The task is to pick out, from 14 crystals that contain bismuth, one that has an effective hole mass of 0.644 mₑ within 0.080 mₑ. We calculate the effective hole mass for a single candidate at a time with r2SCAN, run in VASP 6.6.1. The geometry of each crystal was taken from a previous relaxation, which used PBEsol as its method.

We can draw on earlier calculations here, since they give the minimum direct gap of every candidate. The table that follows summarizes them.

```
candidate	minimum direct gap (eV)
AlBiO3 (R3m)	3.40
Al12BiSb2As3P6 (P1)	0.96
ZnSnBi2O6 (R3)	3.69
LaSc2BiO6 (P-3m1)	2.58
CaMg2BiAs (P3m1)	1.12
ZnGeBi2O6 (R3)	3.69
InBiS2 (P3m1)	1.86
VCdBiO6 (P-1)	1.16
Cs2CuBiF6 (Fm-3m)	1.76
TlBiTeSe (R3m)	0.43
CaMg2BiP (P3m1)	1.16
Ba2TaBiS6 (Fm-3m)	1.41
BiSbTe2S (Pm)	0.45
ZnPbBi2O6 (R3)	2.24
```

A helpful pattern comes from earlier results for crystals that contain bismuth: when the minimum direct gap is larger, the effective hole mass is mostly larger too. We use this to decide where to look.

The first candidate is AlBiO3, and the calculation gives an effective hole mass of 1.374 mₑ.

Since the result is too high, the next candidate should have a smaller minimum direct gap. ZnPbBi2O6, at 2.24 eV, gives 2.522 mₑ.

With ZnPbBi2O6, the value went the wrong way, so the minimum direct gap cannot be the only thing that counts. The search goes on. To bring the value down toward the target, we pick a crystal with a smaller minimum direct gap, namely TlBiTeSe with 0.43 eV. It yields 0.123 mₑ.

From a linear estimate based on the last two results, the target lies at a minimum direct gap of about 0.82 eV. Among those left, Al12BiSb2As3P6 is nearest (0.96 eV) and gives 0.261 mₑ.

To bring the value up toward the target, we pick a crystal with a larger minimum direct gap, namely Ba2TaBiS6 with 1.41 eV. It yields 0.602 mₑ.

This crystal therefore meets the target of 0.644 mₑ within the tolerance, and the search stops after five runs.